## Finding the biaxial strain in the (001) plane that gives MgO (rock salt) the wanted birefringence

So here's the problem: for MgO (rock salt), what biaxial strain in the (001) plane gives a birefringence of 0.029, to within 0.001? We'll work it out with PBE calculations in VASP. We can only run the calculation at a fixed set of settings, namely -2.4, -1.6, -0.8 and 0 %.

We start at 0 % and get 0.000. So the opening run was at the edge of the range, and it gave too low a value. There is no room to go further out, which means every remaining candidate is on one side. We take -1.6 % next and get 0.019. If we draw a straight line through the last two runs, it reaches the target at about -2.44 %. The nearest setting we can use is -2.4 %, and that gives 0.029. This is close enough to the target of 0.029, and we can stop.

The runs from the steps above are collected in the table below, in order.

```
strain (%)	birefringence, extraordinary less ordinary index
0	0.000
-1.6	0.019
-2.4	0.029
```